Which of the crystals that contain gallium reaches the wanted maximum zone-centre phonon frequency without LO shift

The question here is which of 14 crystals that contain gallium has a maximum zone-centre phonon frequency without LO shift of 642.19 cm⁻¹, within 20.00 cm⁻¹. The maximum zone-centre phonon frequency without LO shift was calculated with PBEsol in the unnamed code, for one candidate at a time. For each candidate, the bulk modulus is already known from earlier calculations, as listed below.

```
candidate,bulk modulus (GPa)
Al2Ga2SbP3 (Amm2),73.8
Al4GaN5 (R-3m),257.4
Ga5Sb3P2 (R3m),60.4
AlGaInN3 (P3m1),169.0
Sc2GaInO6 (R3),185.1
GaSb3P4 (Cm),38.5
AlGa2In2As5 (R3m),62.6
La3GaO (Pm-3m),74.8
AlGa2InO6 (R3),205.0
Ga2In4As3N3 (P3m1),82.2
Ga3SbAsP (P3m1),65.2
YGaO3 (R32),173.2
AlGaCu2O4 (R-3m),174.8
Ti2GaPt2Sb (I-42d),153.3
```

For crystals that contain gallium, earlier results indicate that the maximum zone-centre phonon frequency without LO shift is mostly higher where the bulk modulus is higher. The choice of candidates follows this trend.

We started with Al4GaN5, which gives 828.82 cm⁻¹. Since the result is too high, we moved to a lower bulk modulus and calculated Sc2GaInO6 (185.1 GPa), obtaining 636.95 cm⁻¹. The search is complete: this is the crystal being looked for.